## Which of the crystals that contain tin has the formation energy we want

So we have 13 crystals that contain tin to pick from. Target formation energy: -2.13 eV/atom, tolerance 0.08 eV/atom. Calculations are PBE+U in VASP, one crystal at a time. For each candidate we already know the mean atomic mass. Here it is:

| candidate | mean atomic mass (u) |
|---|---|
| Li10CoSn3O12 (C2) | 26 |
| GdErSn (P6_3/mmc) | 148 |
| CoSnF4 (P2_12_12_1) | 42 |
| Mn2Sn4O9F2 (C2/m) | 45 |
| VSnBiO5 (P-1) | 57 |
| EuRh2Sn4 (Cmcm) | 119 |
| Eu2DyFe6Sn5 (Immm) | 100 |
| CoAgSn2O6 (C222) | 50 |
| SrMn3Sn4O12 (Im-3) | 46 |
| GdIrSn (Pnma) | 156 |
| CoSnO3 (R-3) | 45 |
| LiNiSn2O6 (C2/c) | 40 |
| EuCu5Sn (P6_3/mmc) | 84 |

Earlier results on crystals that contain tin tell us something. Mean atomic masses and formation energies mostly rise together there. A higher mean atomic mass points to a higher formation energy. That guides the search.

First candidate: EuCu5Sn. Result: -0.16 eV/atom. The value is too high, so we move to a lower mean atomic mass. We take LiNiSn2O6 (40 u) and get -1.73 eV/atom. Put a straight line through the last two results. It puts the target at a mean atomic mass of about 29 u. Of those left, Li10CoSn3O12 comes closest, at 26 u. It gives -2.10 eV/atom. -2.10 eV/atom for Li10CoSn3O12. That's close enough to -2.13 eV/atom, and we stop after three runs.